For MoSe2 (P6_3/mmc), we search for the number of layers that gives an ionisation energy of 5.28 eV, with a tolerance of 0.02 eV. The calculations use r2SCAN+rVV10 in VASP. The settings we are able to run are 1, 2, 3 and 5 layers, and no others.

We start at 5 layers and get 5.22 eV. The first run used the setting at one end of the range, and its result was too low. That leaves only the settings on one side, so the next run uses 2 layers, which gives 5.38 eV. With the target between the results at 2 layers and 5 layers, the next setting is 3 layers, which gives 5.27 eV. That is close enough to 5.28 eV, and the search ends after three runs.